Which of 9 point defects in crystals that contain oxygen has a maximum gap near the Fermi level of 1.193 eV, to within 0.060 eV? To answer this, the maximum gap near the Fermi level is calculated with r2SCAN in GPAW 26.7.0 for one candidate at a time.

Earlier calculations provide the change in volume per atom for every candidate, as given in the following table.

| candidate | crystal structure | defect | change in volume (%) |
|---|---|---|---|
| BaHf2PbO6 | Pmm2 | 16.7% N | 2.73 |
| GeSn3O8 | Immm | Cl-doped, cell of 24 atoms | 7.96 |
| MgZnCd2O4 | Pm | Y-doped, cell of 32 atoms | 2.87 |
| Si2GeSnO8 | Cmm2 | 6.25% H | 1.70 |
| ZnO | wurtzite | Ta-doped, cell of 36 atoms | 4.85 |
| YAl3O6 | R3 | 16.7% Ge | 6.75 |
| LaY2AlO6 | R3 | 16.7% N | 1.72 |
| Mg7ZnO8 | Cmmm | 14.3% Au | 6.79 |
| Ba2TiSnO6 | Fm-3m | Pb-doped, cell of 40 atoms | 1.37 |

Previous results for point defects in crystals that contain oxygen indicate that the maximum gap near the Fermi level is mostly smaller where the change in volume per atom is larger. This relation informs the selection.

The first candidate is Pb-doped Ba2TiSnO6, for which the maximum gap near the Fermi level comes out as 2.131 eV. This result is too high, so a crystal with a larger change in volume per atom is taken next: Ta-doped ZnO, with a change in volume per atom of 4.85 %. It gives 1.156 eV. The result matches the target of 1.193 eV, so this crystal is the one sought.